Li2TeO3 (Cc): solving for the biaxial strain in the (100) plane at a wanted volume per atom

Question: at what biaxial strain in the (100) plane does the volume per atom of Li2TeO3 (Cc) reach 11.86 Å³, within 0.01 Å³? I answered this with LDA calculations in VASP 6.6.1. There are no runs outside -1, -0.5, 0, +0.5 and +1 %, so intermediate settings cannot be checked.

First run, at +0.5 %: 11.80 Å³.

Current result: too low. Stretching a crystal usually gives it more volume, so the correction points one way, and +1 % is the next run. It gives 11.86 Å³. The target was 11.86 Å³, and this result is within the tolerance, which ends the search.